Which of 16 crystals of space group P31m has a mean nearest-neighbour distance of 2.553 Å, within 0.030 Å? The mean nearest-neighbour distance is calculated with r2SCAN+D3(BJ) in the unnamed plane-wave code, one candidate at a time. Known values of mean atomic mass for all candidates:

```
candidate	mean atomic mass (u)
Zn6P3BrCl2	53.0
Al5GaTl6Se9S3	93.2
Ga12Te9Se2S	90.6
Al3Ga2InN6	34.9
Al3In3SbAs3P2	69.5
In6AsN5	69.5
Al3Ga2InAs6	65.4
Zn6As3BrCl2	64.0
Ga6AsN5	46.9
B6Sb5P	58.7
AlGa2In3P6	58.1
Zn3Hg3TeSe3S2	102.2
Pt6Te6Se5S	131.3
Zn6Bi3BrCl2	97.5
Pt6Te6SeS5	120.9
In6Sb2As3P	99.0
```

The search draws on a trend seen earlier for crystals of space group P31m: a higher mean atomic mass mostly comes with a larger mean nearest-neighbour distance.

First, Zn6Bi3BrCl2 is calculated. Its mean nearest-neighbour distance is 2.638 Å. Too high. Next is Ga12Te9Se2S, whose mean atomic mass is lower at 90.6 u. Result: 2.514 Å. From a straight line through the last two points, the target lies at a mean atomic mass of about 92.8 u, so Al5GaTl6Se9S3, the nearest remaining candidate at 93.2 u, is next and gives 2.540 Å. Al5GaTl6Se9S3 meets the target with 2.540 Å, after three runs.